Searching among crystals of two elements for a chosen mean nearest-neighbour distance

We go through 11 crystals of two elements one at a time, computing the mean nearest-neighbour distance with PET-OMat-S in UPET 0.3.1, until one lands within 0.020 Å of 2.714 Å. For guidance we list the known mean atomic mass of each candidate:

| candidate | structure | mean atomic mass (u) |
|---|---|---|
| RhIr3 | P-6m2 | 170 |
| Nb3Al | Pm-3n | 76 |
| Si11Ge | R3 | 32 |
| Ni5Pt | Pmmm | 81 |
| CdCl2 | Pnnm | 61 |
| PtBi2 | Pa-3 | 204 |
| LiAg3 | P6_3/mmc | 83 |
| MnAs | NiAs type | 65 |
| Ag3Ir | Cu3Au type | 129 |
| Y3Ru | Pnma | 92 |
| CoMo | R-3m | 77 |

For crystals of two elements, earlier results link a higher mean atomic mass to a larger mean nearest-neighbour distance in most cases. That guides which candidate comes next.

We start with Si11Ge and get 2.366 Å.

The result lies below the target. Next is RhIr3, whose mean atomic mass is higher (170 u), and it yields 2.722 Å.

The result meets the target of 2.714 Å, so this crystal is the answer.